### Selecting crystals that contain silicon by maximum zone-centre phonon frequency without LO shift

Among 16 crystals that contain silicon, one with a maximum zone-centre phonon frequency without LO shift of 435 cm⁻¹ within 30 cm⁻¹ is sought. r2SCAN calculations in the unnamed plane-wave code treat one candidate at a time. The table lists the mean nearest-neighbour distance of every candidate, taken from earlier calculations.

| candidate | structure | mean nearest-neighbour distance (Å) |
|---|---|---|
| La2CdSiO6 | R-3 | 1.967 |
| Sr3Si2P4 | C2/c | 2.521 |
| CdCu2SiS4 | Pmn2_1 | 2.231 |
| TiSi | NiAs type | 2.655 |
| Si3Ge3N8 | R-3m | 1.834 |
| Si7Sn5 | P3m1 | 2.519 |
| ThSi | P6_3/mmc | 2.939 |
| ZrTiSi2O8 | Immm | 1.835 |
| Si4Ge5Pb | I-4m2 | 2.442 |
| LaIrSi3 | I4mm | 2.541 |
| SiS2 | I-42d | 2.138 |
| NiPd3Si8 | Pm-3m | 2.397 |
| SiC2N4 | Pn-3m | 1.268 |
| Si3Ge4Pb | R3m | 2.433 |
| Si9Ge3N16 | P1 | 1.738 |
| TaNiSi | half-Heusler | 2.438 |

Within crystals that contain silicon, earlier data link a larger mean nearest-neighbour distance with a lower maximum zone-centre phonon frequency without LO shift in most cases. This guides the choice, and the rule is not applied beyond crystals that contain silicon.

1. First candidate: SiC2N4, giving 2459 cm⁻¹.
2. The result exceeds the target. Next is ThSi, whose mean nearest-neighbour distance is larger at 2.939 Å, and it gives 250 cm⁻¹.
3. Drawing a straight line through the last two results gives a mean nearest-neighbour distance near 2.799 Å. TiSi, with 2.655 Å, is the closest left and gives 439 cm⁻¹.

This crystal is the one sought, and the search ends after three runs.